PET-MAD-S 1.6 calculations with UPET locate the biaxial strain in the (110) plane giving FeSi (P2_13) a density of 6.77 g/cm³ (tolerance 0.02 g/cm³). Calculations are available only at -4.5, -3, -1.5 and 0 %.

The run at -4.5 % returns 6.90 g/cm³. Because stretching a crystal usually lowers its density, a value that is too high points to -3 %. It gives 6.77 g/cm³. This is within tolerance of the target, and no further runs are needed.